The question here: at what pressure does the density of TaNbO4 (Pmn2_1) reach 8.7 g/cm³, within 0.1 g/cm³? We answer it with r2SCAN calculations in VASP. Keep in mind that the runs are limited to 0, 5, 10 and 20 GPa.

We start at 10 GPa and get 8.2 g/cm³. We are too low at the moment. Recall that pressure raises the density. Following that, we try 20 GPa next, which gives 8.7 g/cm³. This is within the tolerance, and no further runs are needed.